The task is to find the biaxial strain in the (010) plane that brings the volume per atom of W5Mo2 (C2/m) to 15.78 Å³. A deviation of up to 0.02 Å³ is accepted. We use PBE in VASP. Only the settings -2.4, -1.6, -0.8 and 0 % are available for runs.

The search begins at −2.4 %, with a result of 15.63 Å³.
A value that is too low calls for a change of setting. Since stretching a crystal usually gives it more volume, the change went toward −0.8 %. This gave 15.93 Å³.
Drawing a straight line through the last two results gives about −1.60 %. The run at −1.6 %, the nearest setting, yields 15.78 Å³.
This matches the target within the tolerance, so the search ends after three runs.